Finding a chosen elastic constant C33 among crystals that contain gold

Question: which of 12 crystals that contain gold has an elastic constant C33 of 197.3 GPa, within 5.0 GPa? The elastic constant C33 is calculated for one candidate at a time, with PET-OMat-S in UPET. Known formation energy values for the candidates, from earlier calculations:

| candidate | structure | formation energy (eV/atom) |
|---|---|---|
| Ni3Au | R-3m | 0.169 |
| In2Ni2Au | P3m1 | -0.152 |
| Y2MgAu2Sn | P3m1 | -0.696 |
| Zn2AuPtGe2 | R3m | -0.250 |
| CuAuSnBi | P3m1 | -0.035 |
| NiAuSi4 | P4/mmm | -0.008 |
| InCu2Au | P4/mmm | -0.051 |
| GaAuTe2 | R3m | -0.195 |
| ZrInAuPd | P4mm | -0.522 |
| BaGa4Au3 | P4/mmm | -0.472 |
| BaHfAl4Au4 | P4mm | -0.464 |
| Au5Pd3 | P4mm | -0.075 |

For crystals that contain gold, earlier results link a higher formation energy with a higher elastic constant C33 in most cases. Candidates are picked with this in mind.

Starting with Y2MgAu2Sn, the elastic constant C33 comes out at 72.3 GPa. The result is below target. Next comes In2Ni2Au, whose formation energy is higher at -0.152 eV/atom, and it gives 200.1 GPa. Close enough to 197.3 GPa, so this crystal is the answer. Stopped after two runs.